A worked example: the volume per atom of GeSnPb3C3 (Pmm2) as a function of the strain along [100] under uniaxial stress

Suppose we need the volume per atom of GeSnPb3C3 (Pmm2) to be 20.712 Å³, to within 0.010 Å³. At which strain along [100] under uniaxial stress does that happen? Calculations with r2SCAN in VASP can tell us. Before you choose, check which settings are available. The calculations exist only for -2.25, -1.5, -0.75 and 0 %.

Our first try is at -1.5 %, and it gives 20.575 Å³. So far the value is too low. Since stretching a crystal usually gives it more volume, the next setting should lie on the side this points to, so we try 0 %. It gives 20.716 Å³. That is within the tolerance of the target, so the search is finished. To hit 20.712 Å³ exactly, interpolation between the runs points to a setting of about -0.043 %.